Question: which of 11 crystals of space group I-4 reaches an effective electron mass of 3.016 mₑ, within 0.100 mₑ? I answer it one calculation at a time, with r2SCAN+D3(BJ) in the unnamed code.

Each candidate's minimum direct gap, taken from earlier calculations, is shown below.

| candidate | minimum direct gap (eV) |
|---|---|
| Zn2GeSnAs4 | 0.6 |
| Mg2SiGeN4 | 4.2 |
| LiIn2AgTe4 | 1.3 |
| Sc2TaVO8 | 2.9 |
| LiIn2AgS4 | 1.8 |
| LiIn2AgSe4 | 1.3 |
| Ca2SiGeN4 | 4.4 |
| CuAg2PS4 | 1.7 |
| NbInS4 | 1.6 |
| ZrHf2TiO8 | 4.1 |
| Cd2SiGeN4 | 2.1 |

Earlier results for crystals of space group I-4 show that those with a larger minimum direct gap mostly have a larger effective electron mass. I use this to choose candidates.

1. Starting with Zn2GeSnAs4: 0.038 mₑ.
2. That is below the target. Next is ZrHf2TiO8, with a larger minimum direct gap of 4.1 eV. Result: 2.973 mₑ.

This crystal meets the target. Done after two runs.